The question is this. At what biaxial strain in the (100) plane does the volume per atom of BaSr2Ti3O9 (P4/mmm) reach 12.29 Å³, within 0.03 Å³? We answer it with LDA+U calculations in SIESTA. The available settings are 0, +1, +2 and +3 %. No others can be run.

To begin, we take 0 %. This yields 11.96 Å³. The current value is too low. It is known that stretching a crystal usually gives it more volume. This points towards +1 %, which gives 12.13 Å³. From the last two runs, a linear estimate gives roughly +1.9 %. The closest setting we can use is +2 %. There the value is 12.30 Å³. That lies within the tolerance. The search is complete after three runs.